Using VASP 6.6.1 with rev-vdW-DF2, we searched for the pressure that brought the volume per atom of B6AsN5 (R32) to 10.20 Å³, within a tolerance of 0.05 Å³. Only the settings 0, 1.5, 3 and 4.5 GPa were available for the calculations.

A first calculation was performed at 4.5 GPa and yielded 9.26 Å³. Because pressure lowers the volume per atom and the last result was too low, the search proceeded to 1.5 GPa. This run gave 9.78 Å³.

A linear estimate based on the last two runs gave about -0.9 GPa, and the next calculation was made at the nearest setting, 0 GPa. It gave 10.18 Å³. With this value within the tolerance, the search ended.

Each run reported above appears in the table below, listed in the order in which it was made.

| pressure (GPa) | volume per atom (Å³) |
|---|---|
| 4.5 | 9.26 |
| 1.5 | 9.78 |
| 0 | 10.18 |